The mean nearest-neighbour distance of Ga2In4As3P3 (Cm) and the strain along [001] under uniaxial stress needed to hit the target

To see where the mean nearest-neighbour distance of Ga2In4As3P3 (Cm) comes to 2.4514 Å within 0.0005 Å, I varied the strain along [001] under uniaxial stress and calculated each case with PBEsol in VASP 6.6.1. Any run I do has to be at one of -2, -1, 0, +1 and +2 %, as no other settings are possible.

I began with 0 %, which gave 2.4535 Å. The value so far was too high. Since stretching a crystal usually moves its atoms apart, I knew which side to go to, and the next run at -2 % gave 2.4491 Å.

Following a straight line through the last two results, I expected the target near -1.0 %. So I tried -1 %, the nearest setting, and got 2.4512 Å. Close enough to the target, so I stopped here.

Listed in the order I made them, these are all the runs mentioned above.

```json
[
  {"strain (%)": 0, "mean nearest-neighbour distance (Å)": 2.4535},
  {"strain (%)": -2, "mean nearest-neighbour distance (Å)": 2.4491},
  {"strain (%)": -1, "mean nearest-neighbour distance (Å)": 2.4512}
]
```